The question was at which biaxial strain in the (0001) plane the volume per atom of Ga3InSe2S2 (P3m1) reaches 24.674 Å³, to within 0.060 Å³. I've tried to answer it with PBE+D3(BJ) calculations in GPAW 26.7.0. I should mention that I'm limited to 0, +1.2, +2.4 and +3.6 %, and runs at any other setting aren't possible.

The first run, at 0 %, gave 24.276 Å³.
So far the value had come out too low. As stretching a crystal usually gives it more volume, the sensible next step was +2.4 %, and that run gave 25.076 Å³.
Going by a straight line through the two most recent runs, the target should lie near +1.2 %. I used the nearest available setting, +1.2 %, which gave 24.676 Å³.
That falls within the tolerance, so no further runs were needed.